This experiment searches 8 crystals that contain selenium for a Young's modulus of 37.5 GPa, allowing 0.7 GPa either way. Each candidate is calculated separately with HSE06+D3, using VASP. The volume per atom of each candidate is known from earlier calculations and is listed in the table below.

```
candidate          volume per atom (Å³)
ZrSeS (P2/m)                      24.64
Zr2Se3S (P-3m1)                   25.31
SeCO (R3m)                        25.63
Al2SeS (Cm)                       25.53
ZrSe2 (CdI2 type)                 25.89
ScSiSe3 (P-31m)                   24.90
Al2TeSe (P3m1)                    28.39
Zr2SeS3 (P-3m1)                   23.95
```

For crystals that contain selenium, earlier results suggest that the volume per atom and the Young's modulus mostly move in opposite directions. Candidates with a larger volume per atom are therefore expected to have a lower Young's modulus. We start with Zr2SeS3. Its Young's modulus comes out as 48.9 GPa. The value is too high. We move to a larger volume per atom and take ScSiSe3 (24.90 Å³), which gives 37.4 GPa. The result matches the target of 37.5 GPa within the tolerance, and this crystal is the one sought. The search ends after two runs.